The task in this entry is to find, among 11 crystals of three elements, one whose refractive index is 1.95 within 0.02. Each candidate is calculated separately with PBEsol in VASP.

I list the band gap of each candidate as found in earlier calculations.

| candidate | structure | band gap (eV) |
|---|---|---|
| BaTiO3 | P3m1 | 2.12 |
| HfSnO4 | Pmmn | 1.93 |
| Hf3TiO8 | Immm | 2.58 |
| Si3SnO8 | P2/m | 2.98 |
| Na2Be3S4 | P-6m2 | 2.34 |
| KAg2Cl3 | Immm | 1.45 |
| BaSrO4 | Cmmm | 2.42 |
| Zr2SN2 | P6_3/mmc | 0.54 |
| NbAlO4 | P-4m2 | 2.23 |
| LaScO3 | C2/m | 2.95 |
| Ca3AsBr3 | Pm-3m | 1.50 |

The choice is guided by a trend seen earlier for crystals of three elements. Where the band gap is larger, the refractive index is mostly lower.

1. Beginning with NbAlO4, I get 2.48.
2. To bring the value down I take Si3SnO8, whose band gap of 2.98 eV is larger. It yields 1.94.

This crystal fits 1.95, and it ends the search after two runs.